I want to find the strain along [110] under uniaxial stress at which Fe (fcc) has a mean nearest-neighbour distance of 2.4615 Å, within 0.0006 Å. For this I use r2SCAN in GPAW 26.7.0. For this question I work with the settings -1.5, -1, -0.5 and 0 % only, because those are the ones at which a run can be done.

The first run, at 0 %, gives 2.5917 Å. So far the result is too high, and I know that stretching a crystal usually moves its atoms apart. That points me to −1 %. It gives 2.4614 Å. This is near enough to 2.4615 Å, and the search is finished.